An effective electron mass of 0.198 mₑ, within 0.030 mₑ, is the target of this search among 9 crystals that contain aluminium. For each candidate, the effective electron mass is obtained from a separate SCAN calculation in VASP. These calculations were performed on structures that had already been relaxed at the HSE06 level. The band gap of each candidate, known from earlier calculations, is listed below.

| candidate | band gap (eV) |
|---|---|
| BaTiAl2O6 (R32) | 2.0 |
| BaHfAl2O6 (R32) | 3.6 |
| ScAlIn2O6 (C2/m) | 2.2 |
| La2ScAlO6 (C2/m) | 4.5 |
| Lu2ScAlO6 (C2/m) | 4.4 |
| AlGaAg2S4 (I-4) | 2.0 |
| ScAlGa2O6 (C2/m) | 2.4 |
| Y2ScAlO6 (C2/m) | 4.8 |
| AlGaAg2S4 (P222_1) | 1.9 |

For crystals that contain aluminium, it is known from earlier results that a larger band gap is mostly accompanied by a larger effective electron mass. This trend is used to select the next candidate.

The calculation of Lu2ScAlO6 is carried out first and gives 0.568 mₑ.

This result is above the target, so a crystal with a smaller band gap is taken next: BaHfAl2O6, whose band gap is 3.6 eV. It gives 0.575 mₑ.

The calculation of BaHfAl2O6 does not follow the rule of thumb, as the result moved away from the target. Other factors besides the band gap are thus involved, and the search continues. A smaller band gap is sought in the next candidate because the last result lies above the target. This leads to ScAlIn2O6, with 2.2 eV, which gives 0.325 mₑ.

The last result exceeds the target. A candidate with a smaller band gap is therefore calculated: AlGaAg2S4 (P222_1) (1.9 eV), which yields 0.213 mₑ.

This is within the tolerance around the target of 0.198 mₑ, so this crystal is the one sought. The search is ended after four runs.